Calculations with PET-OMAD-S in UPET 0.3.1 are used to find the biaxial strain in the (11-20) plane at which the mean nearest-neighbour distance of NbMoN2 (P-3m1) comes to 2.198 Å, within 0.001 Å. The available runs cover 0, +1, +2 and +3 % and nothing in between.

At 0 %, the first calculation yields 2.180 Å. The value so far is too low. Since stretching a crystal usually moves its atoms apart, the next setting to try is +1 %, which gives 2.189 Å.

A straight line through the last two runs reaches the target at about +2.0 %. The nearest available setting is +2 %, which gives 2.199 Å. With the target reached within the tolerance, no further runs are needed. In total the search took three runs.